## Target density of ThGeO4 (I4_1/amd): scan over strain along [100] under uniaxial stress

Calculations with r2SCAN+rVV10 in the unnamed plane-wave code were run for ThGeO4 (I4_1/amd) to find the strain along [100] under uniaxial stress giving a density of 7.242 g/cm³, within 0.008 g/cm³. Runs were limited to -3, -2, -1 and 0 %, and the answer was sought among these settings only.

We started at 0 %, which gave 7.143 g/cm³. The value at that point was too low. Since stretching a crystal usually lowers its density, the next run used -2 %, which gave 7.227 g/cm³. Since the last step had not gone far enough, the next run was at -3 %. The result was 7.267 g/cm³. No setting met the requirement. The neighbouring settings -3 % and -2 % gave results on either side of 7.242 g/cm³, and both were outside the tolerance. -2 % came closest, at 7.227 g/cm³, and linear interpolation placed the target at roughly -2.4 %.

Each run described above appears in the table that follows, in the order in which it was carried out.

| strain (%) | density (g/cm³) |
|---|---|
| 0 | 7.143 |
| -2 | 7.227 |
| -3 | 7.267 |